**Finding the shear strain between [11-20] and [1-100] that gives La2O3 (P-3m1) a target band gap**

Task: find the shear strain between [11-20] and [1-100] at which the band gap of La2O3 (P-3m1) reaches 3.687 eV, within 0.006 eV. Each run calculates the band gap with PBEsol in FLEUR MaX-R8.1. All calculations use structures relaxed earlier with HSE06. Runs are possible only at 0, +1.8, +3.6 and +5.4 %.

At 0 %, the first calculation gives 3.759 eV.
The first run was made at an end of the range, and its value exceeds the target. This leaves settings on one side only, and +3.6 %, run next, gives 3.685 eV.
The result lies within the tolerance of the target, and the search stops after two runs.